# Setting the surface energy of TiPtSi (Pnma) by variation of thickness of a film with (010) faces

The question addressed was at what thickness of a film with (010) faces the surface energy of TiPtSi (Pnma) would be 2.216 J/m², with a tolerance of 0.007 J/m². It was answered by a series of PBE calculations in the unnamed plane-wave code. The calculations were restricted to 3.8, 5.7, 7.6 and 9.5 Å, and no other settings were available.

The initial setting was 7.6 Å, for which 2.237 J/m² was obtained.

Being too high, the result called for a second run, since one run alone did not indicate the direction. At 9.5 Å, the value was 2.243 J/m².

The last step had gone in the wrong direction, so the next run was made on the other side, at 3.8 Å. It gave 2.066 J/m².

As the target was between the results obtained at 3.8 Å and 7.6 Å, the setting 5.7 Å was tried next, giving 2.219 J/m².

This value satisfied the tolerance set for the target, and the search finished after four runs in total.